Out of 12 crystals that contain bismuth, we want the one with a maximum zone-centre phonon frequency without LO shift of 470.4 cm⁻¹, within 20.0 cm⁻¹. Candidates are calculated in turn with MACE-MPA-0+D3(BJ), using MACE.

For each candidate, the volume per atom is already known from earlier calculations, as listed here.

```
candidate    structure  volume per atom (Å³)
BiBrO           P4/nmm                20.635
LiHfTiBiO6       F-43m                12.549
Ba2Ca2BiAsS       I4mm                33.411
Bi2Sb4Te9           Cm                32.369
Si4BiSb3O14       R-3m                10.736
BiSbI6              R3                40.830
Li2Bi2SO3         Imm2                18.380
Ag2Bi2SO3         Imm2                18.135
Bi4Te3S3          P2/m                30.003
BiSbS3             R3m                24.771
NaZr2BiO6       P4/mmm                14.210
KHf2BiO6          Amm2                14.244
```

In earlier results for crystals that contain bismuth, the maximum zone-centre phonon frequency without LO shift was mostly lower where the volume per atom was larger. This tells us which candidate to try next.

1. The first candidate is Bi2Sb4Te9, and its maximum zone-centre phonon frequency without LO shift comes out as 171.2 cm⁻¹.
2. Too low, which points to a smaller volume per atom. BiBrO, at 20.635 Å³, gives 472.5 cm⁻¹.

The search stops with this crystal, since it is the one we were looking for.